I sought, among 15 crystals of four elements, a crystal with an effective electron mass of 0.47 mₑ within 0.08 mₑ. The effective electron mass was computed with SCAN in VASP, one candidate at a time. The atomic positions and cell shapes are those obtained by an earlier relaxation with r2SCAN.

From earlier calculations, the band gap of each candidate is already known. I list these values in the following table.

| candidate | structure | band gap (eV) |
|---|---|---|
| Al3Ga3In2As8 | C2 | 0.7 |
| LaAl2BiO6 | I-42m | 2.8 |
| K2TiAg2Te4 | P4_2/mcm | 1.0 |
| HfSiGe2O8 | C2/m | 3.0 |
| Y2TaNbO8 | P2 | 4.0 |
| LaScBr4Cl2 | Pm | 2.8 |
| AlIn3SbP3 | Pmm2 | 0.6 |
| K4MgAsP | R3m | 0.8 |
| YScAl4N6 | Cm | 1.8 |
| K4CdAsP | R3m | 1.0 |
| Si2GeSnO8 | Pmmm | 3.1 |
| Sr2SiGeO6 | P4/mmm | 1.8 |
| Sc2TaNbO8 | P2 | 4.1 |
| Si4GeSnC6 | Cm | 1.3 |
| CaSn2PbO6 | I-42m | 2.2 |

In earlier results for crystals of four elements, the band gap and the effective electron mass have mostly risen together, a larger band gap going with a larger effective electron mass. I follow this trend in picking the next candidate.

The first candidate is Si4GeSnC6, with an effective electron mass of 0.31 mₑ.

This is too low, so I turned to a crystal with a larger band gap: Sr2SiGeO6, whose band gap is 1.8 eV. It gives 0.26 mₑ.

The result for Sr2SiGeO6 moved away from the target, contrary to the rule of thumb, so the band gap is evidently not all that matters. I continue the search nonetheless. Since the value falls short of the target, the next candidate should have a larger band gap. I chose CaSn2PbO6 (2.2 eV) and obtained 0.39 mₑ.

I stop here, since this crystal meets the target of 0.47 mₑ.